Target: a density of 5.72 g/cm³ for ZnAs (Pbca), within 0.01 g/cm³. To get there, the strain along [010] under uniaxial stress is changed and each run is calculated in VASP 6.6.1 with PBE. We can set up runs at -1.2, 0, +1.2 and +2.4 % and at no other setting.

First run at 0 %: 5.78 g/cm³. Current value too high. As stretching a crystal usually lowers its density, +2.4 % is the setting to try now. It gives 5.72 g/cm³. That is within the tolerance of the target, so the search stops here.